This page records a search among 11 crystals that contain nitrogen for a minimum direct gap of 1.123 eV (tolerance 0.200 eV). Each candidate was calculated individually with revPBE as implemented in Quantum ESPRESSO. The geometries were taken from an earlier relaxation performed with PBEsol. The following table gives the previously known mean atomic mass for every candidate.

```
candidate	mean atomic mass (u)
Si3N4 (I-43d)	20.04
YSc2InN4 (I4/mmm)	43.71
YScAl2N4 (Pmm2)	30.48
Sc5GaN6 (P-6m2)	31.55
Ga3P2N (Imm2)	47.52
Al2GaB2N5 (R3m)	21.53
GaInN2 (Cm)	53.14
YScGaInN4 (P2/m)	46.80
B2PN (R3m)	16.65
LiPN2 (I-42d)	16.48
YScGaN3 (Cm)	40.93
```

Among crystals that contain nitrogen, a higher mean atomic mass has in earlier results mostly gone together with a smaller minimum direct gap, and the search makes use of this.

Starting with YScGaInN4, the result is 0.340 eV. As the result falls short of the target, the search moves to a lower mean atomic mass. The next candidate, YScGaN3 (40.93 u), yields 0.984 eV. The result falls within the tolerance, so this crystal is the one that was looked for, and the search ends after two runs.